At which strain along [1-100] under uniaxial stress does the uniaxial stress of AlP (wurtzite) come to 2.346 GPa, within 0.200 GPa? We answer this with PET-OMAD-S calculations in UPET 0.3.1. Calculations are available only at -2, -1, +1 and +2 %.

A first run at +1 % returns 1.147 GPa. The value so far is too low. Since more stretching needs more tensile stress, the next run used +2 %, which gave 2.279 GPa. This result lies within the tolerance, which ends the search after two runs.